### Determination of the biaxial strain in the (001) plane required for a target band gap in W4Se3S5 (Pm)

For W4Se3S5 (Pm), the biaxial strain in the (001) plane required to bring the band gap to 1.108 eV, within 0.020 eV, was established by a series of HSE06@PBE calculations with GPAW 26.7.0. All calculations were performed on geometries previously relaxed with r2SCAN+D3(BJ). No runs are possible at settings other than 0, +1, +2 and +3 %.

The first calculation, performed at 0 %, yielded 1.399 eV.

The first run sat at the edge of the available settings and exceeded the target. The search therefore moved inward to +1 %, where the result was 1.282 eV.

The result moved toward the target without reaching it. A run at +2 %, further in the same direction, gave 1.114 eV.

This is within the tolerance, and the search was therefore ended.